**Finding the share of Ga replaced by In that gives GaCuO2 (R-3m) a chosen shear modulus**

This section looks for the share of Ga replaced by In at which GaCuO2 (R-3m) has a shear modulus of 53 GPa. A deviation of 1 GPa is allowed. The calculations use PET-OMAD-S in UPET 0.3.1. Runs are possible only at the following settings: 0, 33.3, 66.7 and 100 %.

At 66.7 %, the first run gives 46 GPa. So far the value is too low. A single run cannot show the direction. The next run is at 33.3 %. It gives 53 GPa. This value is close enough to 53 GPa. No further runs are needed.